# Selecting from crystals that contain molybdenum by their volumes per atom

The search concerns 10 crystals that contain molybdenum, and the goal is a volume per atom of 15.9 Å³, within 0.2 Å³. With r2SCAN in VASP, the candidates are calculated one at a time.

Already available for all candidates is the mean atomic mass, listed in the following table.

| candidate | mean atomic mass (u) |
|---|---|
| HfMo2N3 (P6_3/mmc) | 68.74 |
| WMoP3N (Cm) | 64.45 |
| WMo3N4 (P6_3mc) | 65.96 |
| Li2MoGeO6 (R-3) | 27.85 |
| Ti2TaAl12Mo (P4/mmm) | 43.53 |
| ZrMoCN (P3m1) | 53.30 |
| TiMo (Pmm2) | 71.91 |
| WMo2 (I4/mmm) | 125.25 |
| TaW2Mo (C2/c) | 161.15 |
| CdMoSnO6 (P312) | 47.01 |

Within crystals that contain molybdenum, earlier results show the volume per atom mostly rising as the mean atomic mass does, so that a higher mean atomic mass points to a larger volume per atom. This guides the selection.

1. For TaW2Mo, the first candidate, the calculation gives 16.3 Å³.
2. The result lies above the target. The next candidate therefore has a lower mean atomic mass, namely WMo2 at 125.25 u, and gives 15.8 Å³.

This crystal is the one sought, and the search ends after two runs.